I want the strain along [001] under uniaxial stress at which the mean nearest-neighbour distance of MnCd3O4 (Pm-3m) reaches 2.25 Å, within 0.01 Å. I calculate it with PET-OMat-S in UPET 0.3.1. Runs are possible at -4.5, -3, -1.5 and 0 % only.

At 0 % the result is 2.36 Å.

The value so far is too high. Since stretching a crystal usually moves its atoms apart, I moved to -1.5 %, which gave 2.33 Å.

From a straight line through the last two runs: about -5.5 %. Next run at -4.5 %, the closest I can use. Result: 2.26 Å.

This is close enough to 2.25 Å. The search ends after three runs.